At which biaxial strain in the (0001) plane does the mean nearest-neighbour distance of GaSe (R3m) equal 2.4646 Å, within 0.0010 Å? Calculations with PET-MAD-S 1.6+D3(BJ) in UPET settle it. Only 0, +1, +2 and +3 % can be used. Other settings are not available for runs.

The opening run uses 0 %. It yields 2.4474 Å. So far the result is too low. Since stretching a crystal usually moves its atoms apart, the search moves to +2 %. That run gives 2.4605 Å. The last two runs define a straight line. It meets the target near +2.6 %. The run is made at +3 %, the nearest setting, and gives 2.4673 Å. The search ends without a match. The results for +2 % and +3 % bracket 2.4646 Å. No setting lies between them. Neither is close enough. The best is +3 %, which gives 2.4673 Å. A line through both results crosses the target near +2.6 %.